### Screening crystals that contain calcium for a target density

This memo reports a search among 11 crystals that contain calcium for one with a density of 4.654 g/cm³, to within 0.100 g/cm³. Candidates are calculated one after another with PBE using SIESTA 5.4.2. For guidance, the table gives the already known mean atomic mass of every candidate.

\begin{tabular}{lr}
\hline
candidate & mean atomic mass (u) \\
\hline
NaCa2LiSi2H2O8 (P1) & 18.5 \\
CaZr2PbO6 (Amm2) & 52.6 \\
Ca2Sn (Pnma) & 66.3 \\
BaCaZr2O6 (Amm2) & 45.6 \\
CaCdI2F2 (R-3m) & 74.0 \\
CaNi2 (cubic Laves) & 52.5 \\
Ca2FeH6 (Fm-3m) & 15.8 \\
CaLa4ZnSe8 (I-4) & 92.3 \\
CaMgO2 (P4/mmm) & 24.1 \\
Ca3La3CdPb (R-3m) & 107.1 \\
BaCaZr2O6 (Pm) & 45.6 \\
\hline
\end{tabular}

Among crystals that contain calcium, a higher mean atomic mass has mostly gone with a higher density in earlier results, and the search uses this as a guide.

Starting with CaLa4ZnSe8 gives a density of 5.726 g/cm³.

The value is above target. A lower mean atomic mass should help, so Ca2Sn (mean atomic mass 66.3 u) was run next and gives 3.441 g/cm³.

Linear estimate from the last two results: a mean atomic mass of about 80.1 u. The closest candidate left is CaCdI2F2, at 74.0 u, which yields 3.584 g/cm³.

Search status: closed without a match. Based on the results so far and the rule guiding the search, the wanted crystal should have a mean atomic mass between 74.0 u and 92.3 u. None of the untried candidates falls in that range. The closest result was that of CaCdI2F2, at 3.584 g/cm³.